At which pressure does the lattice parameter a of HC2 (P2_1/c) reach 9.8004 Å, within 0.0300 Å? This is determined here through r2SCAN+D3(BJ) calculations in the unnamed code. The runs were restricted to 0, 1, 2 and 3 GPa, and no other settings can be evaluated.

The run at 2 GPa returns 9.6221 Å. At this stage the result is too low. It is known that pressure usually shortens the lattice parameters. The search therefore moves to 0 GPa, where the value is 9.8990 Å.

The straight line through the previous two results meets the target at about 0.7 GPa. Taking the nearest available setting, 1 GPa, the value obtained is 9.7274 Å. Although the target of 9.8004 Å lies between the results for the neighbouring settings 0 GPa and 1 GPa, neither is within the tolerance. The closest result belongs to 1 GPa, namely 9.7274 Å. By linear interpolation, the target would be reached at approximately 0.6 GPa.